For GaBSbP (P3m1), the mean nearest-neighbour distance is to be brought to 2.1455 Å, within 0.0020 Å, by choosing the pressure. Calculations with r2SCAN in VASP at different settings settle the question. Here the available settings are 0, 1.5, 3 and 6 GPa, and results exist for no others.

We begin at 0 GPa and obtain 2.1557 Å. As the value we have is too high, we use the fact that pressure usually brings the atoms closer together to decide where to go next. This points to 1.5 GPa, for which the calculation gives 2.1457 Å. The result agrees with 2.1455 Å to within the tolerance, and no further runs are needed.